# A search through films with (11-20) faces for a wanted surface energy

In this section I try to find which of 9 films with (11-20) faces has a surface energy of 1.983 J/m² to within 0.090 J/m², calculating the surface energy of one candidate after another with PBE in Quantum ESPRESSO.

The following table summarises the mean nearest-neighbour distance of each candidate as known from earlier calculations.

| candidate | crystal structure | film | mean nearest-neighbour distance (Å) |
|---|---|---|---|
| Rh(11-20) | hcp | 8.2 Å | 2.5919 |
| CuPt(11-20) | R-3m | 8.2 Å | 2.6126 |
| CrAgS2(11-20) | R3m | 7.1 Å | 2.3421 |
| AlInSbP(11-20) | P3m1 | 4.3 Å | 2.4612 |
| TaNbC2(11-20) | R-3m | 7.9 Å | 2.1530 |
| CsK3Cl4(11-20) | R-3m | 11.6 Å | 3.1543 |
| CoNiRu(11-20) | P3m1 | 3.9 Å | 2.3846 |
| TiIn(11-20) | WC type | 7.7 Å | 2.8223 |
| Bi(11-20) | R-3m | 13.7 Å | 3.0623 |

Previous results for films with (11-20) faces reveal a tendency for a larger mean nearest-neighbour distance to accompany a lower surface energy, and the candidates were chosen with this in mind.

The first candidate is Rh(11-20), whose surface energy comes out as 2.351 J/m². The result is too high, which points to a larger mean nearest-neighbour distance. The next candidate is therefore TiIn(11-20), with a mean nearest-neighbour distance of 2.8223 Å, and it gives 0.987 J/m². The last two results give a straight line that reaches the target at a mean nearest-neighbour distance of roughly 2.6541 Å, and CuPt(11-20), whose mean nearest-neighbour distance of 2.6126 Å is nearest among those left, gives 1.927 J/m². That is within the tolerance, which identifies this crystal as the one being searched for.